## Finding the pressure that gives NbMoSeS3 (P3m1) the wanted volume per atom

At what pressure does the volume per atom of NbMoSeS3 (P3m1) come to 18.243 Å³ (within 0.030 Å³)? To find out, we ran PBE+D3(BJ) calculations in the unnamed code. The available settings are 0, 0.5, 1, 1.5 and 2 GPa, and no others can be run.

We start at 0.5 GPa and get 18.412 Å³.

So far the result is too high. The physics helps here: pressure lowers the volume per atom. Following that, we go to 1 GPa, which gives 18.244 Å³. With that, the result is inside the tolerance and no further runs are needed.